Among 10 crystals that contain tin, one is sought whose formation energy equals −1.5379 eV/atom within 0.0600 eV/atom. The candidates are calculated one after the other with PBE+D3(BJ) in GPAW.

The mean atomic mass is known for every candidate and is given in the following table.

| candidate | structure | mean atomic mass (u) |
|---|---|---|
| HfSnTe2Se2 | Pm | 118.4 |
| Pt2SnTe6 | P-3m1 | 141.6 |
| Mo3SnSe3S5 | P3m1 | 67.0 |
| MgSnO2 | P4mm | 43.8 |
| TiSnF8 | Cmmm | 31.9 |
| VSnSe3S | Cm | 73.1 |
| MgSn3O4 | I4mm | 55.6 |
| ZrSnS4 | P2/m | 56.4 |
| Sn4Te3Se5 | P3m1 | 104.4 |
| ZrSn2Se6 | C2/m | 89.2 |

The choice is guided by earlier results for crystals that contain tin: where the mean atomic mass is higher, the formation energy is mostly higher as well.

The search begins with ZrSnS4. Its formation energy is calculated to be −1.0541 eV/atom. As the value exceeds the target, the next candidate should have a lower mean atomic mass. This is TiSnF8, at 31.9 u, which gives −2.8279 eV/atom. The last two results, joined by a straight line, point to a mean atomic mass of about 49.7 u. The nearest candidate left is MgSn3O4 (55.6 u), which gives −1.5696 eV/atom. The search is thus complete: this crystal meets the requirement within the tolerance.